## Picking one of the crystals that contain aluminium by its estimated Vickers hardness

Goal: find which of 12 crystals that contain aluminium has an estimated Vickers hardness of 7.88 GPa, within 0.10 GPa. We calculate the estimated Vickers hardness one candidate at a time with PET-MAD-S 1.6 in UPET. The table lists the bulk modulus of every candidate, taken from earlier calculations.

| candidate | structure | bulk modulus (GPa) |
|---|---|---|
| Al5Sb2As2P | Cm | 62 |
| Al3GaSb4 | P-43m | 50 |
| Al2In8SbAs3P6 | Pm | 62 |
| Al5GaAs6 | P31m | 68 |
| Al2BSbP2 | P3m1 | 84 |
| Al4Sb2AsP | P3m1 | 61 |
| Al3B2As2P3 | R3m | 95 |
| Al4Ga2Sb5As | Cm | 53 |
| AlGaInAsP2 | Pmm2 | 69 |
| Al4SbAs3 | Pmm2 | 62 |
| Al3In2As2P3 | R3m | 68 |
| Al5Ga3Sb4As4 | Cm | 58 |

The choice follows a trend from earlier results: in crystals that contain aluminium, the bulk modulus and estimated Vickers hardness mostly rise together, so a higher bulk modulus points to a higher estimated Vickers hardness. First candidate: Al3In2As2P3. Its estimated Vickers hardness comes out at 5.49 GPa. Since the value is too low, we try Al2BSbP2, which has a higher bulk modulus (84 GPa). Result: 7.93 GPa. This is the crystal we want, and the search ends.